**Tuning the lattice parameter a of Fe2TeS6 (P4_2/mnm) through the pressure**

We look for the pressure that gives Fe2TeS6 (P4_2/mnm) a lattice parameter a of 5.400 Å, within 0.030 Å, using r2SCAN calculations in VASP 6.6.1. The available runs cover 0, 5, 10, 15 and 20 GPa and nothing in between.

The first run, at 0 GPa, gives 5.696 Å.

So far the result is too high, and pressure usually shortens the lattice parameters. That points the search toward 10 GPa, where the value becomes 5.298 Å.

Since the target falls between the values at 0 GPa and 10 GPa, we try 5 GPa, which sits between them, and get 5.397 Å.

This result falls inside the tolerance, and the search stops here.

By interpolation between the runs, the setting for exactly 5.400 Å is roughly 4.95 GPa.